We want the strain along [001] under uniaxial stress at which the volume per atom of BaCdBiF (P4/nmm) comes to 27.94 Å³, give or take 0.03 Å³, and we are finding it with PBE in the unnamed plane-wave code. We can carry out the calculations at -2, -1, 0, +1 and +2 %, and at no other settings.

At −1 %, the starting point, the result is 27.53 Å³. So far the result is too low. Since stretching a crystal usually gives it more volume, we moved to +1 % next, and that gave 27.78 Å³. Following a straight line through the last two runs, the target should be near +2.3 %. At +2 %, the nearest setting available, we get 27.92 Å³. That result falls inside the tolerance, which completes the search.